Among 9 crystals of the CsCl type, which one has a lattice parameter a of 2.872 Å, within 0.010 Å? WC calculations in SIESTA 5.4.2 are run for one candidate at a time. The table lists the mean atomic mass of all candidates, known beforehand.

```
candidate  mean atomic mass (u)
NbRu                       97.0
TiCo                       53.4
AlRu                       64.0
AlNi                       42.8
MnZn                       60.2
YTl                       146.6
TaAl                      104.0
AlRh                       64.9
ZnAu                      131.2
```

In earlier data on crystals of the CsCl type, candidates whose mean atomic mass is higher mostly also have a lattice parameter a that is larger. The next pick relies on this.

1. Run 1 is AlRh. Its lattice parameter a comes out as 2.986 Å.
2. This is too high. The next candidate is TiCo, whose mean atomic mass is lower, at 53.4 u. It gives 2.940 Å.
3. Too high, so the search moves to a lower mean atomic mass. AlNi has 42.8 u and gives 2.869 Å.

That matches 2.872 Å. Search done after three runs.